For ZnGeP2 (chalcopyrite), which uniaxial strain along x gives a pressure of 2.56 GPa, within 0.20 GPa? We answer this with calculations in the unnamed plane-wave code, using LDA. Calculations can be run only at the following settings: -3, -2.25, -1.5 and -0.75 %.

The search starts at -3 %. The result there is 2.87 GPa.

So far the result is too high. Given that stretching a crystal lowers the pressure in it, the setting on the side indicated is -1.5 %, and it yields 1.38 GPa.

As the target lies between the results for -3 % and -1.5 %, a run at -2.25 %, between them, comes next. It gives 2.11 GPa.

No available setting meets the tolerance. The neighbouring settings -3 % and -2.25 % give results on either side of 2.56 GPa, and the closest is -3 %, at 2.87 GPa. Interpolating linearly between them, the target would be reached at roughly -2.69 %.